The search covers 12 crystals of space group Cm. The goal is a Young's modulus of 153 GPa, within 8 GPa. Each candidate is calculated in turn with PET-OMat-S in UPET 0.3.1.

Earlier calculations give the mean nearest-neighbour distance for each candidate. They are listed below.

| candidate | mean nearest-neighbour distance (Å) |
|---|---|
| AlIn2BP4 | 2.235 |
| In4NiAg6Au | 2.853 |
| Al5Cu4Au | 2.484 |
| Si5GeSnC3 | 2.009 |
| Ta2Nb2WMoC3N3 | 2.187 |
| Al2Ga3Sb4P | 2.573 |
| LiCrSeS | 2.512 |
| Si3Pb2C5 | 1.970 |
| AlGa4As5 | 2.489 |
| Ta5Nb5Ge6 | 2.641 |
| Al3GaB2As5P | 2.242 |
| Al3As2P | 2.425 |

Earlier results for crystals of space group Cm show that a larger mean nearest-neighbour distance mostly goes with a lower Young's modulus. This guides the choice among the candidates.

The first calculation, for AlGa4As5, gives 96 GPa. The result is below the target, so a crystal with a smaller mean nearest-neighbour distance comes next. This is Al3As2P, with 2.425 Å. Its result is 104 GPa. A linear estimate from the last two results gives a mean nearest-neighbour distance of about 2.033 Å. The nearest remaining candidate is Si5GeSnC3, with 2.009 Å. Its result is 151 GPa. This crystal matches the target. The search ends after three runs.